Which of 10 films with (10-10) faces has an electron affinity of 2.10 eV, within 0.06 eV? We calculated the electron affinity with PBE in GPAW 26.7.0, one candidate at a time. Prior to these calculations, the geometries were relaxed with PBEsol.

The band gap of each candidate, known from earlier calculations, is listed in the following table.

| candidate | crystal structure | film | band gap (eV) |
|---|---|---|---|
| K2HfSb2S6(10-10) | P-3 | 5.9 Å | 0.92 |
| AlN(10-10) | wurtzite | 8.1 Å | 2.60 |
| SiC(10-10) | wurtzite | 13.3 Å, H-capped | 2.71 |
| Zn2TeSe(10-10) | – | 7 Å, Se at the surface | 1.97 |
| LiAuF6(10-10) | R-3 | 5.8 Å | 0.54 |
| InAs(10-10) | wurtzite | 18.7 Å | 0.34 |
| Zn3Te2S(10-10) | – | 11 Å, S at the surface | 1.44 |
| Zn2CdSe3(10-10) | P6_3mc | 10.6 Å | 1.42 |
| Ga2SbAs(10-10) | – | 8 Å, As at the surface | 0.73 |
| CdTe(10-10) | wurtzite | 15.9 Å | 1.23 |

Earlier results establish a tendency within films with (10-10) faces: those with a larger band gap mostly have a smaller electron affinity. The candidates were chosen with this in mind. For Zn3Te2S(10-10), the first candidate, the calculation yields 3.95 eV. To lower the result, we selected a crystal with a larger band gap: AlN(10-10), at 2.60 eV. Its calculation yields 3.04 eV. Since the result is too high, SiC(10-10), whose band gap is larger at 2.71 eV, was calculated next, giving 2.14 eV. This crystal thus satisfies the target of 2.10 eV within the tolerance and is the one sought.